We search for the strain along [1-100] under uniaxial stress that brings the mean nearest-neighbour distance of Al3InC3 (P-6m2) to 2.0323 Å ± 0.0005 Å, using PBE in CP2K 2026.2. Calculations are available only at -1.5, -0.75, 0, +0.75 and +1.5 %.

The first run, at 0 %, gives 2.0284 Å. The value so far is too low. Since stretching a crystal usually moves its atoms apart, the next run uses +1.5 %, which gives 2.0326 Å. That matches the target of 2.0323 Å within the tolerance, and the search stops here. The interpolated setting for exactly 2.0323 Å is about +1.393 %.